Question: at which share of V replaced by Mo does the density of states near the Fermi level of V3Ge (Pm-3n) come to 1.108 states/eV per atom, within 0.009 states/eV per atom? I answer it with PBEsol calculations in SIESTA 5.4.2. The structures were relaxed beforehand with r2SCAN. I can only run the calculation at 0, 4.17, 8.33 and 16.67 %.

At 4.17 % the result is 1.241 states/eV per atom.
Too high. One run does not show which way to go, so I try 16.67 %. It gives 1.112 states/eV per atom.
That meets the target of 1.108 states/eV per atom, and I end the search.